Our goal is a volume per atom of 24.84 Å³, within 0.50 Å³, and the candidates are 9 crystals of space group Cm. Each is calculated separately with rSCAN using VASP 6.6.1.

Below, the candidates are listed together with their mean atomic mass, which is already known.

```
candidate     mean atomic mass (u)
Ga4As3P                       66.8
Ta3NbN4O4                     63.0
MgTaVO6                       39.1
AlGaIn3As3P2                  72.8
Al4As3P                       45.5
Ta3SbN4O4                     65.4
In4As3P                       89.4
Ta3VN4O4                      59.5
Al3AgSn                       61.5
```

For crystals of space group Cm, earlier results suggest that the mean atomic mass and the volume per atom tend to rise together: a higher mean atomic mass mostly comes with a larger volume per atom. This guides the choice of candidates.

The search begins with In4As3P, which yields 27.74 Å³.

Since the value lies above the target, we turn to a crystal with a lower mean atomic mass, namely Ga4As3P with 66.8 u, and obtain 22.11 Å³.

If the last two results are joined by a straight line, the target falls at a mean atomic mass of about 77.8 u. The nearest candidate still available is AlGaIn3As3P2, at 72.8 u, with a result of 24.93 Å³.

This crystal is therefore the one the search was looking for.